## Target shortest interatomic distance of Ag (fcc): scan over biaxial strain in the plane normal to [001]

The task was to find the biaxial strain in the plane normal to [001] at which the shortest interatomic distance of Ag (fcc) reached 2.885 Å, within 0.001 Å. This was answered with calculations using r2SCAN in the unnamed plane-wave code. Runs could be carried out only at 0, +1, +1.5, +2.5 and +3 %.

The search began with a run at 0 % and a result of 2.902 Å.

The first result, obtained at the end of the available range, was too high. Only one direction was left to search, and +1.5 % was tried next. It gave 2.891 Å.

The last two runs, joined by a straight line, pointed to about +2.32 %. The next run was therefore made at +2.5 %, the nearest available setting, and gave 2.884 Å.

This was close enough to the target, and we stopped the search at that point.